### Finding the biaxial strain in the (0001) plane that gives AlCuO2 (R-3m) the wanted density

This section looks for the biaxial strain in the (0001) plane that brings the density of AlCuO2 (R-3m) to 5.258 g/cm³ within 0.010 g/cm³. Each run is a PBEsol calculation in VASP. Calculations are limited to this set: -1.6, -0.8, 0, +0.8 and +1.6 %.

We start at 0 % and get 5.124 g/cm³. The result so far is too low. Since stretching a crystal usually lowers its density, the next run uses -1.6 %, which gives 5.264 g/cm³. The result lies within the tolerance, which completes the search.